Finding the share of Se replaced by Te that gives ZnSe (zinc blende) a prescribed Debye temperature

Calculations with PBEsol in VASP are used to determine the share of Se replaced by Te at which the Debye temperature of ZnSe (zinc blende) equals 260.8 K, within 2.0 K. Calculations can be carried out at the following settings only: 0, 25, 50, 75 and 100 %.

A first run is made at 75 %, and a value of 232.6 K is obtained.

The value falls short of the target, but one run does not show which way to go. A further run at 25 % is made, and 259.5 K is obtained. This meets the target: at 25 %, the value is 259.5 K.